At what strain along [0001] under uniaxial stress is the uniaxial stress of TiSiC2 (P6_3mc) equal to 10.2 GPa, within 1.0 GPa? We settle this with LAK calculations in VASP. In this set of calculations, runs are possible at -3, -1.5, +1.5 and +3 % and nowhere in between.

Starting at +1.5 %, we obtain 5.0 GPa.

So far the result is too low. We know that more stretching needs more tensile stress. That points us to +3 %, and this run gives 9.6 GPa. That meets the target, so we stop after two runs.